We searched for the share of Zn replaced by Cu that brought the lattice parameter c of CaZn5 (P6/mmm) to 3.998 Å, within 0.010 Å, using PET-MAD-S 1.6 calculations in UPET. Calculations were possible only at 0, 40, 60, 80 and 100 %, so the search was restricted to these settings.

A first run was made at 0 %. It gave 4.197 Å. The opening run sat at one end of the range of settings, and its result was too high. That left settings on one side only, and the run at 60 % that followed gave 4.064 Å. The last step went the right way but not far enough, so the next run was made further on, at 80 %. It gave 4.040 Å. Since the last step had not gone far enough, the next run was at 100 %. The result was 3.996 Å. The value fell within the tolerance around the target of 3.998 Å, which ended the search. An interpolation between the runs gave about 99.1 % as the setting for exactly 3.998 Å.